Control of mean nearest-neighbour distance in Cu3Au (Cu3Au type) by biaxial strain in the (001) plane

The task is to find the biaxial strain in the (001) plane at which Cu3Au (Cu3Au type) has a mean nearest-neighbour distance of 2.623 Å, to within 0.001 Å. Calculations with PBEsol, run in the unnamed plane-wave code, are used for this. Only the settings 0, +1.2, +2.4 and +3.6 % can be computed.

A first calculation at 0 % gives 2.625 Å. An extreme setting was used first, and the value it produced is above the target. Because no setting lies further out, the search proceeds inward to +2.4 %, which gives 2.612 Å. With the target enclosed by the runs at 0 % and +2.4 %, we run at +1.2 %, which lies between them, and obtain 2.619 Å. Neither 0 % nor +1.2 % gives a result within the tolerance, although these neighbouring settings bracket the target of 2.623 Å. Of the two, 0 % is closer, with 2.625 Å. Interpolating linearly between them gives about +0.4 % for the target.